## Screening crystals that contain phosphorus for a specified band gap

Which of these 9 crystals that contain phosphorus reaches a band gap of 2.335 eV, within 0.090 eV? Candidates are calculated singly with HSE06 in VASP. A separate method, PBE, was used to relax the structures first. Known beforehand is the mean atomic mass of every candidate:

```
candidate           mean atomic mass (u)
Al2Ga3P5 (R3m)                     41.80
Al5AsP4 (I-4)                      33.37
GaSb7As4P4 (Pmm2)                  84.10
La2Be3As2P2 (Amm2)                 57.41
AlIn2SbP2 (I-4m2)                  73.39
GaInBiP (P3m1)                    106.12
AlGaPN (P3m1)                      35.42
Al3GaAs2P2 (Pm)                    45.31
Al3InP4 (P-43m)                    39.96
```

Earlier results for crystals that contain phosphorus show mean atomic mass and band gap mostly moving in opposite directions: a higher mean atomic mass, a smaller band gap. The next candidate is chosen accordingly.

The search begins with AlGaPN, giving 0.000 eV. Since the value is too low, Al5AsP4 follows, its mean atomic mass being lower at 33.37 u. It yields 2.297 eV. This is the crystal sought, found after two runs.